Question: which of 11 films that contain lanthanum has a minimum direct gap of 3.1 eV, within 0.1 eV? We calculate the minimum direct gap with PBE in GPAW, one candidate at a time.

Earlier calculations give the mean nearest-neighbour distance for each candidate, as follows.

```
candidate         crystal structure                     film  mean nearest-neighbour distance (Å)
LaYO3(11-20)                   P3m1                    5.7 Å                                2.195
LaYSc2In2N6(110)                  –  10 Å, La at the surface                                2.236
LaTiTaO6(11-20)                P312                    5.3 Å                                1.914
Ba2LaTaO6(010)                 C2/m                   12.3 Å                                2.174
CaLaAlO4(100)                  I4mm                    9.3 Å                                2.035
Li3LaSbP(11-20)                P3m1                    8.9 Å                                2.628
Na2LaLuS4(010)                 C2/m                   10.1 Å                                2.716
LaAuO2(11-20)                  R-3m                    5.8 Å                                2.100
LaTi2TaO8(100)                I-4m2                    7.1 Å                                1.878
Li3LaSeC(11-20)                P3m1                   10.1 Å                                2.320
KLaTi2O6(100)                 I-42m                    5.5 Å                                1.989
```

Earlier results for films that contain lanthanum show that those with a larger mean nearest-neighbour distance mostly have a smaller minimum direct gap. That guides the choice here.

LaYSc2In2N6(110) first. Its minimum direct gap is 0.5 eV.

The result is below the target, so we move to a smaller mean nearest-neighbour distance. LaTi2TaO8(100) has 1.878 Å and gives 3.2 eV.

So this is the crystal we were looking for.